## Adjusting strain along [0001] under uniaxial stress to reach a chosen isotopically pure lattice thermal conductivity at 300 K in GaN (wurtzite)

Using UPET with PET-OMat-S, the search determines the strain along [0001] under uniaxial stress at which the isotopically pure lattice thermal conductivity at 300 K of GaN (wurtzite) equals 290.63 W/(m K), within a tolerance of 2.00 W/(m K). Calculations are limited to a fixed set of settings, namely -3, -2, -1 and 0 %.

The initial run is made at 0 % and returns 252.24 W/(m K). With the starting setting at the edge of what is available and its result below the target, the search can only proceed in one direction. It moves to -1 %, where the calculation returns 268.48 W/(m K).

Drawing a straight line through the two most recent results puts the target near -2.4 %, so the next run uses the closest available setting, -2 %, and obtains 281.83 W/(m K). Following a straight line through the previous two runs, the target should lie near -2.7 %. The nearest setting that can be used is -3 %, and it yields 289.99 W/(m K). The result is within the tolerance, so the workflow accepts it and stops the search.